## Finding a set work function among films that contain carbon

Task: among 13 films that contain carbon, find one with a work function of 4.461 eV, within 0.080 eV. Method: PBE. Program: Quantum ESPRESSO 7.5. One candidate per run.

Earlier calculations give the mean nearest-neighbour distance of each candidate. The table lists them.

| candidate | crystal structure | film | mean nearest-neighbour distance (Å) |
|---|---|---|---|
| Ti4InSbC2(11-20) | P-6m2 | 4.8 Å | 2.255 |
| ScBeBC2(110) | – | 9 Å, Be at the surface | 1.687 |
| WSiC2(11-20) | R3m | 9.3 Å | 1.905 |
| Nb2AlC(11-20) | P6_3/mmc | 4.7 Å | 2.280 |
| Hf3TiC2N2(110) | P4mm | 6.8 Å | 2.179 |
| ZrHf2C3(10-10) | P-3m1 | 5.7 Å | 2.137 |
| Zr2HfCN2(110) | I4mm | 4.6 Å | 2.211 |
| NbAlC2(0001) | – | 9 Å, Al at the surface | 2.126 |
| TiTaAlC(11-20) | R3m | 4.6 Å | 2.243 |
| TaSiC2(10-10) | P6_3mc | 8.3 Å | 1.917 |
| Fe3C2(110) | I4/mmm | 4.0 Å | 1.892 |
| Ta3Mo3C2N4(10-10) | – | 8 Å, C at the surface | 2.133 |
| ZrHf2MoC4(010) | C2/m | 8.1 Å | 2.151 |

The choice uses a trend seen before in films that contain carbon. Crystals of this kind with a larger mean nearest-neighbour distance mostly have a smaller work function.

1. First candidate: ZrHf2MoC4(010). Its work function comes out at 3.414 eV.
2. The last result is too low, so the search moves to a smaller mean nearest-neighbour distance. TaSiC2(10-10) (1.917 Å) gives 4.030 eV.
3. A straight line through the last two results puts the target at a mean nearest-neighbour distance of about 1.753 Å. Of the candidates left, ScBeBC2(110) comes nearest with 1.687 Å, and it gives 5.500 eV.
4. A linear estimate places the target near a mean nearest-neighbour distance of 1.850 Å. The next candidate is Fe3C2(110) (1.892 Å), the closest of those remaining, with a result of 4.856 eV.
5. Above the target. Next candidate: WSiC2(11-20), with a larger mean nearest-neighbour distance of 1.905 Å. Result: 4.609 eV.

Status after five runs: no crystal found. The wanted mean nearest-neighbour distance lies between 1.905 Å and 1.917 Å, according to the data and the search rule. No candidate left to try has a mean nearest-neighbour distance in this window. The closest result came from WSiC2(11-20) (4.609 eV).